## Finding the right thickness of a film with (11-20) faces for a target band gap in HgCdTe2 (P3m1)

At which thickness of a film with (11-20) faces does the band gap of HgCdTe2 (P3m1) come to 0.785 eV, within 0.050 eV? I tried to answer this with LDA calculations in Quantum ESPRESSO. Before these calculations, I had relaxed the crystal structures with r2SCAN. The settings available to me were limited to 4.6, 6.9, 9.2 and 11.5 Å.

I began with 4.6 Å, which gives 1.792 eV. At the edge of the available range, the first setting gives a value above the target. The search is thus restricted to one side. Setting 6.9 Å is tried next and yields 1.281 eV.

I moved the right way but fell short, so next came 11.5 Å, which gives 0.792 eV. With 0.792 eV at 11.5 Å, I have reached 0.785 eV within the tolerance, after three runs.